The biaxial strain in the (0001) plane at which NaSrP (P-62m) reaches a target band gap

For NaSrP (P-62m), we search for the biaxial strain in the (0001) plane that gives a band gap of 1.309 eV, within 0.009 eV, using PBE as implemented in VASP. We compute this quantity only at -1, -0.5, 0, +0.5 and +1 %.

A first calculation at +1 % gives 1.131 eV. The search starts at one end of the range, where the value turns out too low. The remaining settings all lie on one side, and the run with 0 % returns 1.239 eV.

Drawing a straight line through the two latest results places the target at about -0.65 %. At the nearest setting, -0.5 %, we find 1.280 eV. A linear estimate from the last two runs puts the target near -0.85 %, so we run at -1 %, the closest available setting, and obtain 1.309 eV. This result lies within the tolerance, and the search ends.